Search for the biaxial strain in the (110) plane that gives Na2CoNiAs2 (P-4m2) a target mean nearest-neighbour distance

The search concerns Na2CoNiAs2 (P-4m2): which biaxial strain in the (110) plane gives a mean nearest-neighbour distance of 2.578 Å, within 0.001 Å? It is carried out with PBE in VASP. Runs can be performed at the following settings only: -2.25, -1.5, -0.75 and 0 %.

The first run is made at 0 %. Result: 2.588 Å.

The value so far is too high. Since stretching a crystal usually moves its atoms apart, -0.75 % was run next. It gave 2.578 Å.

This is close enough to the target. The search was completed in two runs.